This section searches for the share of As replaced by Sb at which Al5GaAs6 (Pmm2) has a lattice parameter b of 12.902 Å, within 0.050 Å. The runs use PET-MAD-S 1.6 in UPET 0.3.1. No values are stored for settings other than 0, 33.3, 66.7, 83.3 and 100 %.

A first calculation at 0 % yields 12.047 Å. With the first run at an extreme setting and a result below the target, there is no room to go further out. The search continues with 33.3 % and obtains 12.391 Å. The last two runs, joined by a straight line, point to about 83 %. The nearest setting available is 83.3 %, and it gives 12.924 Å. Since this lies within the tolerance of the target, no further runs are needed.